The aim is to find the biaxial strain in the (0001) plane at which AlBSb2 (R3m) has an in-plane stress of 0.65 GPa (tolerance 0.10 GPa). Calculations were run with vdW-DF-C09 in SIESTA. The available settings are limited to -1, -0.5, +0.5 and +1 %.

Starting at +1 %, the value obtained is 1.32 GPa. The current value is too high, and more stretching needs more tensile stress. The search therefore continued with +0.5 %, which produced 0.68 GPa. That lies close enough to 0.65 GPa, and the search stops after two runs.